Using SIESTA 5.4.2 with LDA, candidates from 10 crystals that contain selenium are calculated one by one until the band gap matches 1.717 eV within 0.070 eV. Structures were not relaxed with the method used here but earlier, with PBE.

For every candidate, the mean atomic mass is already available:

| candidate | structure | mean atomic mass (u) |
|---|---|---|
| In8Te6SeS | Cmm2 | 112.2 |
| Zn4SeS3 | Cm | 54.6 |
| NaCrSe2 | R-3m | 58.2 |
| SrRuSe3 | cubic perovskite | 85.1 |
| VWSe4 | Cmmm | 91.8 |
| In8Te3Se2S3 | P4mm | 97.2 |
| ZnPbSeS | R3m | 95.9 |
| K2Au2GeSe4 | Fddd | 95.6 |
| Li3PSeS3 | Cm | 28.4 |
| Mg2Zn2TeSe3 | P3m1 | 68.0 |

Earlier results for crystals that contain selenium show that those with a higher mean atomic mass mostly have a smaller band gap, and this guides the choice.

1. The first candidate is In8Te3Se2S3, with a band gap of 0.000 eV.
2. With the value below the target, Zn4SeS3 is chosen for its lower mean atomic mass of 54.6 u. It yields 1.676 eV.

Since the result lies within the tolerance, the search is over and this crystal is the one sought.